**Setting biaxial strain in the (001) plane for a target volume per atom in MgCu2 (cubic Laves)**

Which biaxial strain in the (001) plane gives MgCu2 (cubic Laves) a volume per atom of 14.06 Å³? The tolerance is 0.03 Å³. Runs with r2SCAN in the unnamed plane-wave code settle this. Only the settings -2, -1, 0, +1 and +2 % are available for runs.

The first run, at +2 %, gives 14.31 Å³. It is known that stretching a crystal usually gives it more volume. The value reached so far is too high. The next run therefore uses 0 %. Its result is 14.04 Å³. The result matches the target of 14.06 Å³ within the tolerance. The search stops after two runs. Interpolation between the runs puts exactly 14.06 Å³ at about +0.15 %.